### Determination of the biaxial strain in the (001) plane at which ScGaIn4N6 (C2/m) attains a specified mean nearest-neighbour distance

The aim is a mean nearest-neighbour distance of 2.22 Å (tolerance 0.01 Å) for ScGaIn4N6 (C2/m), to be reached by adjusting the biaxial strain in the (001) plane. All runs are carried out with MACE at the MACE-MPA-0 level. No settings other than -2.4, -1.6, -0.8 and 0 % are available for runs.

A first calculation is made at -0.8 %, with the result 2.26 Å. Because stretching a crystal usually moves its atoms apart, a value that is too high indicates on which side the search should continue. Accordingly, -1.6 % is tried next, and 2.24 Å is obtained.

A straight line through the last two runs reaches the target at about -2.40 %. The nearest available setting, -2.4 %, gives 2.22 Å. The result agrees with the target, 2.22 Å, to within the tolerance. The search is therefore stopped.

The following table lists every run mentioned in the preceding text, in the sequence in which the runs were made.

| strain (%) | mean nearest-neighbour distance (Å) |
|---|---|
| -0.8 | 2.26 |
| -1.6 | 2.24 |
| -2.4 | 2.22 |